To find the biaxial strain in the (001) plane at which the mean nearest-neighbour distance of AlGa2Sb3 (C2/m) comes to 2.866 Å within 0.006 Å, we ran r2SCAN calculations in VASP. The possible settings were -2, -1, 0, +1 and +2 %, and runs were restricted to these.

We started at 0 %, which gave 2.850 Å.
Because stretching a crystal usually moves its atoms apart and the last result was too low, the next setting followed directly: +2 %. Its run gave 2.907 Å.
A straight line through the last two runs reached the target at about +0.6 %. The nearest available setting was +1 %, which gave 2.878 Å.
Neither 0 % nor +1 % gave a result within the tolerance, although 2.866 Å lay between their results and no setting exists between them. The nearer one was +1 %, at 2.878 Å. Interpolating linearly gave roughly +0.6 % for the target.

The table below lists every run in the order it was carried out.

```
strain (%)  mean nearest-neighbour distance (Å)
0                                         2.850
2                                         2.907
1                                         2.878
```